# How I found the share of N replaced by As for a chosen lattice parameter a in Ta2Nb3N5 (C2)

At what share of N replaced by As does Ta2Nb3N5 (C2) reach a lattice parameter a of 10.60 Å, within 0.02 Å? I worked it out with PBE calculations in VASP. Runs are only possible at 0, 6.67, 10 and 20 %, so I'll stick to those.

I started at 10 % and got 10.80 Å.

That is too high, and one run doesn't tell me which way to go, so I made a second run at 20 %. It gives 10.95 Å.

That step went the wrong way, so I tried 0 %, on the other side. It gives 10.59 Å.

That meets the target within the tolerance, after three runs.

The table below lists all of these runs in the order I ran them.

| share replaced (%) | a (Å) |
|---|---|
| 10 | 10.80 |
| 20 | 10.95 |
| 0 | 10.59 |